We want to find the strain along [001] under uniaxial stress at which the uniaxial stress of CuAg5Sn2 (Pm) reaches 0.694 GPa, within 0.080 GPa. We answer this with calculations using PBEsol in VASP. The runs are limited to -1, -0.5, +0.5 and +1 %.

We begin with a run at -1 %. It gives -0.987 GPa.

It is known that more stretching needs more tensile stress. The current value is too low, so the next setting was +0.5 %. This run gave 0.371 GPa.

Fitting a straight line to the last two runs, we expect the target at about +0.86 %. We run at +1 %, as close as we can get. The result is 0.700 GPa.

This is within the tolerance, and the search is finished.